## Which of the films with (010) faces has the wanted net spin moment per atom?

We search 14 films with (010) faces for a net spin moment per atom of 0.69 μB, within 0.08 μB, calculating one candidate after another with r2SCAN as implemented in the unnamed plane-wave code. All calculations start from structures that had already been relaxed with PBEsol.

For reference, the following table lists the density of states near the Fermi level of each candidate, taken from earlier calculations.

```
candidate,crystal structure,film,DOS within 0.2 eV of the Fermi level (states/eV per atom)
FeCoCu(010),–,"8 Å, Cu at the surface",0.60
Al6CoNiRu4(010),Cmmm,12.4 Å,0.51
Fe2Co(010),–,"8 Å, Fe at the surface",0.57
Ti3CrCN3(010),Cm,7.5 Å,0.37
Fe5CoNi2(010),Cmm2,9.6 Å,0.70
Mn2CrMoAs4(010),–,"12 Å, Mo at the surface",0.60
Mn2CrFeAs4(010),–,"12 Å, Fe at the surface",0.57
CoNiB(010),Ima2,4.9 Å,0.66
Nb2VWO8(010),Cmm2,3.4 Å,0.19
MnCoP(010),Pnma,3.4 Å,0.72
FeNiB2(010),–,"7 Å, Fe at the surface",0.39
FeNi3B4(010),Amm2,5.7 Å,0.41
MnFeP2(010),Pmn2_1,15.5 Å,0.55
Mn3As2(010),C2/m,3.5 Å,0.69
```

Looking at earlier results for films with (010) faces, a higher density of states near the Fermi level usually comes with a larger net spin moment per atom. The search makes use of this.

First up is Mn2CrFeAs4(010), which gives 1.19 μB. Too high, so a lower density of states near the Fermi level is called for. The next choice is Al6CoNiRu4(010), at 0.51 states/eV per atom, and it yields 0.06 μB. The last two results, joined by a straight line, suggest a density of states near the Fermi level of about 0.54 states/eV per atom. The closest remaining match is MnFeP2(010), with 0.55 states/eV per atom, giving 0.73 μB. So this crystal is the one sought, found in three runs.